I wanted one of 10 crystals that contain tantalum with a density of 7.38 g/cm³, within 0.40 g/cm³. The candidates were calculated one by one with SevenNet-l3i5 in SevenNet. For each candidate, the mean atomic mass is already available:

```json
[
  {"candidate": "Ta2OsMo", "structure": "Heusler", "mean atomic mass (u)": 162.0},
  {"candidate": "TiTaSi4", "structure": "P2_1/m", "mean atomic mass (u)": 56.9},
  {"candidate": "Ti3TaSi8", "structure": "C222", "mean atomic mass (u)": 45.8},
  {"candidate": "TaNb", "structure": "Cmmm", "mean atomic mass (u)": 136.9},
  {"candidate": "TaO2", "structure": "rutile", "mean atomic mass (u)": 71.0},
  {"candidate": "Ta2Nb3N5", "structure": "C2/m", "mean atomic mass (u)": 71.1},
  {"candidate": "Mg4Ta2O9", "structure": "P-3c1", "mean atomic mass (u)": 40.2},
  {"candidate": "Li2TaNbSe6", "structure": "R3", "mean atomic mass (u)": 76.2},
  {"candidate": "Ta3VC4", "structure": "Cmmm", "mean atomic mass (u)": 80.2},
  {"candidate": "Ta2WC3", "structure": "C2/m", "mean atomic mass (u)": 97.0}
]
```

The earlier results for crystals that contain tantalum point to a trend: a higher mean atomic mass mostly goes along with a higher density. That's what guides the choice here.

The first candidate is Mg4Ta2O9, and its density comes out at 6.00 g/cm³.

Too low. Moving to a higher mean atomic mass, the next candidate is TiTaSi4 (56.9 u), which gives 6.36 g/cm³.

A straight-line fit to the last two points suggests a mean atomic mass of about 104.2 u. That makes Ta2WC3 (97.0 u) the best remaining pick, and it comes out at 14.60 g/cm³.

Drawing a straight line through the previous two points, the target should be near a mean atomic mass of 61.9 u. The nearest remaining candidate is TaO2, at 71.0 u, which gives 9.81 g/cm³.

After four runs, I have to report that the search came up empty. The results and the search rule both point to a mean atomic mass somewhere between 56.9 u and 71.0 u, and there's no untried candidate in that interval. TiTaSi4's value of 6.36 g/cm³ was the nearest we got.